### Screening of crystals that contain magnesium for a given minimum direct gap

The search covers 10 crystals that contain magnesium. Minimum direct gap is calculated successively with GLLB-SC in GPAW 26.7.0 until a value within 0.2 eV of 4.2 eV is found. The calculations use structures previously relaxed with PBEsol.

The following table lists the known mean atomic mass of each candidate.

| candidate | structure | mean atomic mass (u) |
|---|---|---|
| MgSnO3 | R-3 | 38.2 |
| Mg3Te2S | I-4m2 | 60.0 |
| MgZnSe2 | R-3m | 61.9 |
| MgZn5Te2S4 | P3m1 | 61.2 |
| Mg2Cd4SeS5 | P3m1 | 61.5 |
| Mg3PbTe2Se2 | Cm | 86.7 |
| Mg3B2O6 | Pnnm | 17.3 |
| MgO | P6_3/mmc | 20.2 |
| MgAlGaO4 | Imma | 26.4 |
| MgSe | rock salt | 51.6 |

In earlier results for crystals that contain magnesium, mean atomic mass and minimum direct gap mostly move in opposite directions: a higher mean atomic mass means a smaller minimum direct gap. This informs which candidate is tried. First calculated: Mg3PbTe2Se2, with a minimum direct gap of 3.4 eV. Too low. Next candidate with a lower mean atomic mass: MgZnSe2 (61.9 u), result 1.6 eV. With MgZnSe2, the search moved away from the target, showing that mean atomic mass is not all that counts. Since the value is below the target, MgSnO3 is chosen for its lower mean atomic mass (38.2 u). Result: 5.5 eV. A straight line through the last two results puts the target at a mean atomic mass of about 46.1 u. Of the candidates left, MgSe comes nearest, at 51.6 u, and it gives 4.7 eV. Linear estimate from the last two results: mean atomic mass ≈ 60.0 u. Nearest remaining candidate: Mg3Te2S (60.0 u), result 4.2 eV. The result matches 4.2 eV, so this crystal is the one sought. The search ends after five runs.